At which uniaxial strain along z does the pressure of SnO (P4/nmm) reach 1.1 GPa, to within 0.1 GPa? Calculations with PBEsol in the unnamed plane-wave code can answer that. Here the choice is restricted: a run can be set up at -3, -2.4, -1.8, -1.2 and −0.6 %, but nowhere else.

To begin with, a calculation at −1.2 % yields 0.4 GPa.

The result so far is too low, and physics points the way: stretching a crystal lowers the pressure in it. Moving accordingly to −2.4 % gives 0.9 GPa.

The last two points, joined by a straight line, suggest about −2.88 %. Taking the nearest setting, −3 %, the result is 1.2 GPa.

With that, the target of 1.1 GPa is met within the tolerance after three runs.

Here are all of those runs side by side, in the order in which they were carried out.

| strain (%) | pressure (GPa) |
|---|---|
| −1.2 | 0.4 |
| −2.4 | 0.9 |
| −3 | 1.2 |